The task: find one of 11 crystals that contain niobium whose density of states near the Fermi level is 0.921 states/eV per atom, within 0.020 states/eV per atom. We calculate candidates one by one with vdW-DF-cx in SIESTA. For each candidate, earlier calculations provide the volume per atom. We list these values below.

```
candidate          volume per atom (Å³)
NbVC (P3m1)                        12.4
BaSrNb2O6 (Fm-3m)                  13.4
NbSbBr (P3m1)                      23.8
NbSeS (P-3m1)                      20.2
NbN (WC type)                      10.8
NbAs (WC type)                     17.5
NbAl3 (I4/mmm)                     15.9
TiNbSi (P3m1)                      17.0
NbVSi2 (Immm)                      14.3
Ta5NbPtIr (Pmm2)                   16.9
TaNbW2 (Pmmm)                      16.6
```

For crystals that contain niobium, earlier results link the two properties: when the volume per atom is larger, the density of states near the Fermi level is mostly higher. We choose candidates with this in mind. We start with TaNbW2. The result is 0.687 states/eV per atom. The value falls short. We choose NbSeS, whose volume per atom of 20.2 Å³ is larger. The calculation yields 0.921 states/eV per atom. This is within the tolerance of the target, and the search stops after two runs.